I want the mean nearest-neighbour distance of MnCo (WC type) to come to 2.421 Å, within 0.002 Å, and I search for the thickness of a film with (11-20) faces that achieves this with PET-OMat-S calculations in UPET. I can only run the calculations at 4.9, 6.1, 7.3 and 8.5 Å, so the answer must be picked from these settings.

The first calculation is at 4.9 Å. It gives 2.374 Å. My first run already used a setting at one end of the range, and its value came out too low. That leaves only settings on one side, so I try 7.3 Å next. It gives 2.417 Å. That step was in the right direction, though too small. At 8.5 Å, further along, I get 2.421 Å. Close enough: the search finishes here, after three runs in total.

For reference, I collect every run from the steps above in the following table, in the order in which they were made.

\begin{tabular}{lr}
\hline
thickness (Å) & mean nearest-neighbour distance (Å) \\
\hline
4.9 & 2.374 \\
7.3 & 2.417 \\
8.5 & 2.421 \\
\hline
\end{tabular}